To see where the volume per atom of Cd2HgI3Br3 (I-4m2) comes to 32.449 Å³ within 0.100 Å³, I varied the pressure and calculated each case with PBE+D3(BJ) in VASP. The settings available to me are 0, 0.5, 1 and 2 GPa, and nothing in between.

At 0 GPa, the first result was 33.382 Å³.

The last result was too high, and since pressure lowers the volume per atom, 0.5 GPa was the sensible next setting. That run gave 32.483 Å³. Close enough to the target, so I stopped here.